Step by step: screening crystals of space group P4/mmm that contain oxygen for their density of states near the Fermi level

Using LDA in VASP 6.6.1, we calculate the density of states near the Fermi level of one candidate at a time, looking among 9 crystals of space group P4/mmm that contain oxygen for one that gives 0.176 states/eV per atom within 0.020 states/eV per atom. The structures used here were relaxed beforehand with PBE, another method. For every candidate, the mean atomic mass is already known. The table lists it.

| candidate | mean atomic mass (u) |
|---|---|
| RbLaRu2O6 | 52.25 |
| La2TiFeO6 | 47.75 |
| Ba2VSbO6 | 54.34 |
| TiVPb2O6 | 60.92 |
| TaPb2BiO6 | 90.03 |
| KLaRu2O6 | 47.61 |
| Ba2TiNbO6 | 51.14 |
| TiRuPb2O6 | 65.93 |
| NaLaRu2O6 | 46.00 |

A useful pattern from earlier results: among crystals of space group P4/mmm that contain oxygen, a higher mean atomic mass mostly comes with a lower density of states near the Fermi level. We will use this as a guide. To begin, we take RbLaRu2O6, which gives 0.728 states/eV per atom. We are above the target, so we go to TaPb2BiO6, whose mean atomic mass of 90.03 u is higher. This gives 0.181 states/eV per atom. This crystal matches the target closely enough, and the search is complete.